# Adjustment of pressure to reach a set minimum direct gap for BaHf2PbO6 (P4/mmm)

Calculations with r2SCAN+rVV10 in the unnamed plane-wave code were used to find at which pressure the minimum direct gap of BaHf2PbO6 (P4/mmm) came to 4.151 eV, within 0.010 eV. Calculations could be carried out only at 0, 2.5, 5 and 7.5 GPa.

The run at 7.5 GPa came first and gave 4.213 eV. The value from the first run was too high, and that run had already used a setting at the limit of the range. This left settings on one side only. The run with 5 GPa gave 4.180 eV. From the last two runs, a linear estimate placed the target at roughly 2.8 GPa. The nearest setting available was 2.5 GPa, which gave 4.115 eV. No setting met the tolerance. The target of 4.151 eV fell between the results for the neighbouring settings 2.5 GPa and 5 GPa, yet both missed it. 5 GPa came closest, at 4.180 eV. Linear interpolation between the two placed the target at about 3.9 GPa.

The runs described above are listed below in the order in which they were made.

\begin{tabular}{lr}
\hline
pressure (GPa) & minimum direct gap (eV) \\
\hline
7.5 & 4.213 \\
5 & 4.180 \\
2.5 & 4.115 \\
\hline
\end{tabular}